The biaxial strain in the (001) plane at which the band gap of Li2AlGaO4 (Pc) reaches 4.023 eV, within 0.007 eV, is determined from PBEsol calculations performed with VASP 6.6.1. Runs could be performed at 0, +1, +2 and +3 % only.

The first run, at +3 %, gives 3.873 eV. The value from the first run at an extreme setting was found to be too low, which left settings on one side only. +1 % was taken next and gave 4.025 eV.

The tolerance is therefore satisfied, and the search was completed after two runs. Interpolation between the runs places a value of exactly 4.023 eV at about +1.03 %.